We looked for the strain along [1-100] under uniaxial stress at which the volume per atom of ZnHg3Se2S2 (P3m1) comes to 26.105 Å³, give or take 0.006 Å³. All runs were done with PET-MAD-S 1.6 in UPET. Runs exist for -0.5, 0, +0.5 and +1 % and for no other settings.

Starting at 0 %, we get 26.149 Å³. The value so far is too high. Since stretching a crystal usually gives it more volume, the next setting to try is -0.5 %, which gives 26.107 Å³. This lands within the tolerance around the target of 26.105 Å³, so no further runs are needed.